Choice of biaxial strain in the (10-10) plane for a required volume per atom in AlInS3 (P6_3/mmc)

Task: find the biaxial strain in the (10-10) plane at which the volume per atom of AlInS3 (P6_3/mmc) reaches 21.06 Å³, within 0.04 Å³. Calculations use PET-MAD-S 1.6 in UPET. Runs are possible at -2, -1, 0, +1 and +2 % only.

First run, at 0 %: 20.66 Å³. Current result: too low. From physics, stretching a crystal usually gives it more volume. So the search moves to +1 %. Result: 20.85 Å³. By a straight line through the last two results, the target lies at about +2.1 %. Closest setting: +2 %. It gives 21.04 Å³. The target was 21.06 Å³. This result is within the tolerance, so the search stops.